For AlCo2Si2 (P-3m1), a lattice parameter c of 4.62 Å is wanted, with a tolerance of 0.01 Å. The share of Si replaced by Ge is changed from run to run, and the lattice parameter c is calculated each time with PET-OMat-S in UPET 0.3.1. The choice of settings is limited, since a run can be set up only at 0, 25, 50, 75 and 100 %.

The search is started at 50 %, where 4.70 Å is obtained. This value is too high. From a single run it cannot be told in which direction to go, so a second run is made at 25 %. It gives 4.66 Å. The target has not yet been reached, although the last step went the right way. A run further on, at 0 %, gives 4.62 Å. This is within the tolerance, so the search is complete.